We ask at which share of Zn replaced by Cd the lattice parameter c of MgZnTe2 (P3m1) reaches 7.39 Å within 0.01 Å, and answer this with r2SCAN calculations in GPAW 26.7.0. We compute this quantity only at 0, 33.3, 66.7 and 100 %.

The search begins at 100 %, which yields 7.51 Å.
Because the first run sits at an extreme setting and its value exceeds the target, every remaining candidate lies on one side. The next run uses 66.7 % and yields 7.43 Å.
The last step goes the right way but not far enough, so we continue to 33.3 %, which gives 7.37 Å.
Between 33.3 % and 66.7 %, two adjacent settings, the result passes through the target of 7.39 Å without either run landing within the tolerance. The better of the two is 33.3 %, at 7.37 Å. A linear estimate puts the crossing at roughly 44 %.